Which of 11 crystals that contain scandium reaches a band gap of 0.754 eV within 0.100 eV? We answer this by calculating each candidate in turn with LDA in GPAW 26.7.0. The structures come from a prior relaxation with r2SCAN+D3(BJ). For every candidate, we know the mean atomic mass in advance, as the table shows.

```
candidate,structure,mean atomic mass (u)
ScNbTe2Se2,P-6m2,92
Sc6Te7Se2,C2/m,88
Sc2Sb2Te3Se3,Pm,95
ScInSe3,P3m1,79
ScH4NF4,I4/mcm,14
ScIn2AsP2,P-6m2,69
ScIn2Bi2As,P-6m2,128
ScB5N6,P-62m,15
Sc2Bi2AsCl,P3m1,103
ScSb3Te2Se4,Cm,98
ScAlCl6,R3,36
```

Among crystals that contain scandium, a higher mean atomic mass mostly goes with a smaller band gap, according to earlier results. The search uses this to pick the next candidate.

1. For Sc6Te7Se2, the first candidate, we obtain a band gap of 0.572 eV.
2. Since the value lies below the target, we choose a lower mean atomic mass and calculate ScInSe3 (79 u), which gives 0.714 eV.

With this result the search finds its crystal and stops after two runs.